At which strain along [100] under uniaxial stress does the volume per atom of SrIn2Ag (P4/mmm) reach 24.479 Å³, within 0.020 Å³? We answer this with PBEsol calculations in the unnamed plane-wave code. The available settings are -1.5, 0, +1.5 and +3 %. No other settings can be run.

We start at 0 %. The result is 24.660 Å³.

So far the result is too high. We know that stretching a crystal usually gives it more volume. This points to −1.5 %, which gives 24.490 Å³.

That matches 24.479 Å³ within the tolerance, and the search is done.